**Data for single layers: locating a given electron affinity**

Among 12 single layers, one with an electron affinity of 4.516 eV is wanted, to within 0.060 eV. The electron affinity is obtained for each candidate in turn with MS2, using VASP 6.6.1. All crystal structures were relaxed beforehand with PBE+D3(BJ).

For each candidate, the band gap is already known from previous calculations and is tabulated below.

| candidate | band gap (eV) |
|---|---|
| GeSn2Se6 | 0.72 |
| PtO2 | 2.02 |
| ZnPbSe2 | 1.65 |
| BiSbTe2Se | 0.79 |
| WMoSe2S2 | 1.61 |
| PtSnS4 | 1.58 |
| CdPbI4 | 2.55 |
| MgHgI4 | 2.24 |
| WS2 | 1.98 |
| MoS2 | 1.80 |
| MoSe2 | 1.59 |
| SnSe2 | 1.04 |

Among single layers, a larger band gap has mostly gone with a smaller electron affinity in earlier results, and the choice of candidates is guided by this.

For PtSnS4, the first candidate, the electron affinity comes out at 4.763 eV. Too high, so the search moves to a larger band gap. MoS2, at 1.80 eV, yields 4.257 eV. On a straight line through the two latest results, the target corresponds to a band gap of about 1.69 eV. Among the remaining candidates ZnPbSe2 is nearest, with 1.65 eV. Its value is 4.489 eV. This is the crystal sought, as its value is close enough to 4.516 eV.